### Reaching a set mean nearest-neighbour distance in Si (P6_3/mmc) by adjusting the biaxial strain in the (0001) plane

For Si (P6_3/mmc), the biaxial strain in the (0001) plane is varied until the mean nearest-neighbour distance reaches 2.328 Å within 0.002 Å. Each run is a modified Tersoff calculation in LAMMPS. The data set covers -2.25, -1.5, -0.75 and 0 % and no intermediate settings.

The search opens with a run at 0 %, which gives 2.351 Å. So far the result is too high, and stretching a crystal usually moves its atoms apart. This points to −1.5 % as the next setting. It gives 2.328 Å. That result is close enough to 2.328 Å, and the search stops after two runs.